The target was a minimum direct gap of 1.0 eV, within 0.2 eV, among 9 crystals of space group P-3m1. Calculations used HSE06 in VASP, one candidate at a time. Before these calculations, the structures were relaxed with PBEsol. Known values of the mean atomic mass for the candidates were as follows.

| candidate | mean atomic mass (u) |
|---|---|
| Ce2SnO6 | 55.0 |
| SrMg2Bi2 | 110.8 |
| Y2O3 | 45.2 |
| YScAl2O6 | 28.4 |
| Rb4ZrPtBr12 | 88.2 |
| La2O3 | 65.2 |
| SrZn2P2 | 56.1 |
| Sc2O3 | 27.6 |
| BaCa2Sb2 | 92.2 |

For crystals of space group P-3m1, earlier results indicated that the minimum direct gap was mostly smaller when the mean atomic mass was higher. Candidates were picked on that basis.

The search began with Sc2O3, which gave 5.7 eV. Since the value exceeded the target, Rb4ZrPtBr12 was chosen for its higher mean atomic mass of 88.2 u. Its result was 2.5 eV. Above target, so the search moved to a higher mean atomic mass: SrMg2Bi2 (110.8 u) gave 1.1 eV. This was the crystal sought, and the search for 1.0 eV ended after three runs.